Among 11 crystals of four elements, one with a longitudinal speed of sound of 3.21 km/s, within 0.20 km/s, was searched for by calculating candidates one by one with PBEsol in VASP 6.6.1. Below, the candidates are listed together with their volume per atom, taken from earlier calculations.

```json
[
  {"candidate": "KSr2AsI2 (P-6m2)", "volume per atom (Å³)": 37.0},
  {"candidate": "Y2ScAlO6 (P4/mmm)", "volume per atom (Å³)": 11.3},
  {"candidate": "Mg3Zn3Te5Se (P31m)", "volume per atom (Å³)": 29.5},
  {"candidate": "Sc2TaNbO8 (C222)", "volume per atom (Å³)": 13.1},
  {"candidate": "MgCdGe2As4 (I-4)", "volume per atom (Å³)": 24.8},
  {"candidate": "GaInCdSe4 (I-4)", "volume per atom (Å³)": 26.4},
  {"candidate": "CaAgTeF (P4/nmm)", "volume per atom (Å³)": 20.1},
  {"candidate": "Cs2AlAgF6 (Fm-3m)", "volume per atom (Å³)": 16.2},
  {"candidate": "AlB4As2P3 (R3m)", "volume per atom (Å³)": 14.0},
  {"candidate": "Ga3In2As4P (R3m)", "volume per atom (Å³)": 24.3},
  {"candidate": "Sc2Ga2InN5 (C2/m)", "volume per atom (Å³)": 10.8}
]
```

Guided by earlier results for crystals of four elements, candidates were chosen on the basis that a larger volume per atom mostly goes with a lower longitudinal speed of sound among them.

For Y2ScAlO6, the first candidate, the calculated longitudinal speed of sound is 8.17 km/s. Being too high, the value calls for a larger volume per atom. For Mg3Zn3Te5Se, with 29.5 Å³, the result is 3.73 km/s. With the value above the target, we turned to KSr2AsI2, whose volume per atom is larger at 37.0 Å³, giving 3.20 km/s. Since its value matches the target of 3.21 km/s within the tolerance, this crystal is the one that was looked for.